We search for the pressure that sets the mean nearest-neighbour distance of Zr2SN2 (P-3m1) to 2.244 Å within 0.001 Å. Each run uses WC in Quantum ESPRESSO. Calculations are available only at 0, 2, 4 and 8 GPa.

Our first run uses 0 GPa and returns 2.260 Å. The current result is too high. It is known that pressure usually brings the atoms closer together. This points to 2 GPa, which yields 2.252 Å. Fitting a straight line to the last two points gives roughly 4.0 GPa. The nearest setting we can use is 4 GPa. It returns 2.244 Å. With this result inside the tolerance, the search stops.